Using HSE06@PBE in GPAW, I searched for the pressure at which SrSnS3 (R3m) has a band gap of 0.712 eV, to within 0.010 eV. Before these calculations I relaxed the structures with rev-vdW-DF2. The available runs cover 0, 1.5, 3, 4.5 and 6 GPa and nothing in between.

Starting at 6 GPa, I obtain 0.902 eV. My first run used a setting at one end of the available range, and the value came out too high. That left only the settings on one side. I ran 3 GPa next, and it gave 0.776 eV.

The linear estimate from the last two points is 1.5 GPa. I take 1.5 GPa as the nearest available setting. It gives 0.716 eV. That is within the tolerance, so I ended the search here after three runs.